In this example we want to find the biaxial strain in the (110) plane at which the minimum direct gap of MgZnO2 (P4/mmm) comes to 4.548 eV, within 0.020 eV. We answer this with calculations using HSE06 in VASP. For these calculations we started from crystal structures that had been relaxed with PBEsol. Only 0, +0.8, +1.6 and +2.4 % are available as settings for the runs, and any answer must be chosen from among them.

Our first calculation, at 0 %, yields 4.651 eV. Since the first run sat at the edge of the available settings and its value was too high, all remaining candidates lie on one side. Of these, +0.8 % comes next, and it gives 4.544 eV. That result is close enough to the target, 4.548 eV, and the search ends after two runs. For a more precise answer, interpolation between the runs puts exactly 4.548 eV at about +0.770 %.